## Computational screening of crystals that contain aluminium by volume per atom

Which of 9 crystals that contain aluminium has a volume per atom of 9.212 Å³, within 0.600 Å³? We calculate volume per atom for one candidate at a time, at the r2SCAN level with VASP. The table below lists the known mean atomic mass of every candidate.

| candidate | structure | mean atomic mass (u) |
|---|---|---|
| SrAl2B2Se7 | R32 | 60 |
| Ta3Al3C5 | P6_3/mmc | 62 |
| Al4GaInAs6 | C222 | 62 |
| Al2FeRuO6 | C2/m | 31 |
| AlIn5As2P4 | Pmm2 | 73 |
| BaAl2SnO6 | I-42m | 41 |
| Hf2AlInO6 | P4/mmm | 59 |
| ScAl2GaN4 | P2/m | 28 |
| Ti4Al3Ga | Cmmm | 43 |

Within crystals that contain aluminium, previous results link a higher mean atomic mass mostly to a larger volume per atom. The next candidate is chosen with this in mind.

1. Starting with Al2FeRuO6 yields 12.140 Å³.
2. Next is ScAl2GaN4, whose mean atomic mass of 28 u is lower. Its result is 9.353 Å³.

The result matches the target of 9.212 Å³, so this crystal is the one sought.